**Determination of the strain along [010] under uniaxial stress at which NbVO5 (Pmn2_1) attains a specified band gap**

Calculations with r2SCAN in VASP are used to establish the strain along [010] under uniaxial stress that gives NbVO5 (Pmn2_1) a band gap of 1.99 eV, to within 0.01 eV. No settings other than -3, -2, -1 and 0 % are available for runs.

Starting at 0 %, the calculation yields 2.01 eV.

The first run was made at an extreme of the available settings, and the value obtained was too high. Only the settings on one side therefore remain, and -1 % is taken next. It gives 1.96 eV.

Although the target of 1.99 eV lies between the results for the adjacent settings -1 % and 0 %, both results are outside the tolerance, and the search is closed without a match. The closest value, 2.01 eV, is obtained at 0 %. Interpolating linearly between the two results gives about -0.4 % for the target.